For 13 crystals that contain niobium, PET-OMat-S calculations in UPET determine the maximum zone-centre phonon frequency without LO shift one crystal at a time until one matches 452.26 cm⁻¹ within 20.00 cm⁻¹. The following table lists the mean nearest-neighbour distance for each candidate, taken from earlier calculations.

```
candidate      structure  mean nearest-neighbour distance (Å)
TaNbMo2          Heusler                                2.800
ZrNbNi2               Pm                                2.599
TiNb2N3           P4/mmm                                2.168
ZrTi2Nb2N5            Cm                                2.127
HfNbO4              Cmmm                                2.079
Nb3Ir3Si2GeSn         Pm                                2.501
NbZn2Ni9          P4/mmm                                2.526
HfNbSiGe          P2_1/m                                2.591
NbV2IrO8            C2/m                                1.972
HfTaNbN3            P3m1                                2.213
Nb2Cu3            P4/nmm                                2.611
NbNiSi2Ge2            C2                                2.625
TaNbAsN               Pc                                2.179
```

In earlier results, crystals that contain niobium whose mean nearest-neighbour distance is larger mostly show a maximum zone-centre phonon frequency without LO shift that is lower. The choice of candidates relies on this. We start with ZrTi2Nb2N5, whose maximum zone-centre phonon frequency without LO shift comes out as 607.95 cm⁻¹. The result exceeds the target. We pick HfTaNbN3, with a larger mean nearest-neighbour distance of 2.213 Å, and obtain 531.17 cm⁻¹. Too high, so we choose NbZn2Ni9, whose mean nearest-neighbour distance is larger at 2.526 Å. Its result is 268.08 cm⁻¹. Since the value is too low, we move to a smaller mean nearest-neighbour distance and calculate Nb3Ir3Si2GeSn (2.501 Å), which yields 449.93 cm⁻¹. This crystal meets the target, and the search ends.